# Determination of the strain along [001] under uniaxial stress that gave Cs2SnI6 (Fm-3m) the wanted volume per atom

At which strain along [001] under uniaxial stress does the volume per atom of Cs2SnI6 (Fm-3m) come to 42.41 Å³, within 0.03 Å³? PET-OMAD-S calculations in UPET were used to find out. The calculations could be set up at -2, -1, 0, +1 and +2 % and at no other settings.

At 0 %, the initial run yielded 42.62 Å³. It was known that stretching a crystal usually gives it more volume. As the current value was too high, the search moved to -1 %, which gave 42.50 Å³. A straight line through the last two runs reached the target at about -1.8 %. The nearest available setting was -2 %, which gave 42.42 Å³. This satisfied the target value, 42.41 Å³, within the tolerance. The search was stopped after three runs.